We searched for the strain along [100] under uniaxial stress that brings the volume per atom of Ba2Sn3PbO9 (P4/mmm) to 14.64 Å³ within 0.01 Å³, using PBE in VASP. We can run at 0, +1, +2 and +3 % and at no other setting.

First result: 14.41 Å³, at 0 %. The value so far is too low. Since stretching a crystal usually gives it more volume, the next setting is +1 %, which gives 14.49 Å³.

From a straight line through the last two runs, the estimate is +2.9 %. The run at +3 %, nearest to it, gives 14.64 Å³. The result is within tolerance, which ends the search after three runs.